Finding the pressure that gives ZnSiN2 (P-6m2) a chosen lattice parameter c

At which pressure does the lattice parameter c of ZnSiN2 (P-6m2) reach 5.1717 Å within 0.0400 Å? Determined by calculations with rev-vdW-DF2 in VASP 6.6.1. Of all settings, only 0, 2, 4 and 8 GPa can be used for runs.

At 0 GPa the value is 5.5175 Å.
The result is too high, and pressure usually shortens the lattice parameters. The search therefore continues with 4 GPa, giving 5.2792 Å.
The step helped but not enough. Continuing to 8 GPa gives 5.1013 Å.
The available settings cannot reach 5.1717 Å within tolerance. It falls between the results for the neighbours 4 GPa and 8 GPa, of which 8 GPa is nearer at 5.1013 Å. Linear interpolation suggests a setting of about 6.4 GPa.